## Crystals that contain gallium: selection of a crystal with a given formation energy

Among 10 crystals that contain gallium, a crystal with a formation energy of -0.4439 eV/atom ± 0.0300 eV/atom is sought. Candidates are calculated one after another using UPET 0.3.1 at the PET-OMat-S+D3(BJ) level.

The following values of mean nearest-neighbour distance were taken from earlier calculations on the candidates.

```
candidate           mean nearest-neighbour distance (Å)
Ga5AsP4 (I-4)                                     2.366
GaIn3Se2S2 (Pm)                                   2.507
Ga3InSe4 (Pm)                                     2.495
Al2Ga2Sb2AsP (Pm)                                 2.466
AlGa3Te2Se2 (P3m1)                                2.521
Al2Ga4As3P3 (P3m1)                                2.396
Ga2Se3 (Cc)                                       2.400
AlGa2N3 (P3m1)                                    1.922
Y2ScGaN4 (C2/m)                                   2.258
Al4GaSb4As (Cm)                                   2.581
```

Earlier results for crystals that contain gallium show that those with a larger mean nearest-neighbour distance mostly have a higher formation energy. This is used to guide the choice of candidates.

The search begins with AlGa2N3, giving -0.9243 eV/atom. Being below the target, the result points to a larger mean nearest-neighbour distance. For Y2ScGaN4 (mean nearest-neighbour distance 2.258 Å), the calculation gave -1.4519 eV/atom. The value obtained for Y2ScGaN4 runs counter to the rule of thumb, indicating that the mean nearest-neighbour distance is not all that matters. The search is therefore continued. To bring the value up, the next pick had a larger mean nearest-neighbour distance. It was Al4GaSb4As, whose mean nearest-neighbour distance was 2.581 Å, and the result was -0.1210 eV/atom. A straight line through the last two results put the target at a mean nearest-neighbour distance of about 2.503 Å. Of the remaining candidates, GaIn3Se2S2 came nearest (2.507 Å) and gave -0.5501 eV/atom. Joining the last two results by a straight line, the target corresponds to a mean nearest-neighbour distance of approximately 2.525 Å. The calculation for AlGa3Te2Se2, the nearest remaining candidate at 2.521 Å, gave -0.4318 eV/atom. The target of -0.4439 eV/atom is thereby met within the tolerance, and this crystal is identified as the one sought.